### Screening crystals that contain boron by minimum direct gap

Search across 14 crystals that contain boron. Target minimum direct gap: 1.24 eV ± 0.10 eV. Each candidate is run with HSE06@PBE in GPAW 26.7.0. These calculations start from structures relaxed with PBE+D3(BJ). Candidates with their known mean atomic mass:

| candidate | mean atomic mass (u) |
|---|---|
| AlB2PN2 (Cm) | 17.9 |
| AlB5P3N3 (C2) | 18.0 |
| GaBPN (R3m) | 31.4 |
| AlB5N6 (R32) | 13.8 |
| Al3GaB4N8 (Pmm2) | 19.1 |
| AlB7N8 (Pmm2) | 13.4 |
| Ga2B4P3N3 (Amm2) | 26.5 |
| Al2B4P3N3 (Amm2) | 19.3 |
| ZnB2I8 (P-3m1) | 100.2 |
| Al2B4PN5 (Amm2) | 16.5 |
| AlB3P2N2 (Cm) | 18.7 |
| AlB5As6 (P-6m2) | 44.2 |
| AlB3N4 (P-6m2) | 14.4 |
| In2B4P3N3 (Amm2) | 34.0 |

The choice follows a trend seen before in crystals that contain boron. A higher mean atomic mass there mostly means a smaller minimum direct gap.

Starting point Ga2B4P3N3, result 1.87 eV.

Result too high. Next candidate In2B4P3N3, mean atomic mass 34.0 u, higher than before. Result 1.42 eV.

This is too high, so a crystal with a higher mean atomic mass comes next: AlB5As6, whose mean atomic mass is 44.2 u. It gives 1.05 eV.

Search closed without a match. From the results so far and the selection rule, the wanted crystal should have a mean atomic mass between 34.0 u and 44.2 u, but none of the untried candidates falls in that range. Closest result: 1.42 eV for In2B4P3N3.